## Which pressure brings the minimum direct gap of WO3 (P4/ncc) to a set value?

At which pressure does the minimum direct gap of WO3 (P4/ncc) reach 1.23 eV, within 0.02 eV? You answer this with PBEsol calculations in VASP. Only the settings 0, 2, 4 and 8 GPa are available for runs.

The search begins at 8 GPa, which gives 1.36 eV. The first value is too high, and the setting behind it already lies at the edge of the range. The remaining candidates all lie on one side, and 2 GPa comes next. It yields 1.15 eV. From a linear estimate, the target lies at about 4.3 GPa. You run the nearest setting, 4 GPa, which gives 1.24 eV. At 4 GPa the result, 1.24 eV, lies within the tolerance. This takes three runs in total.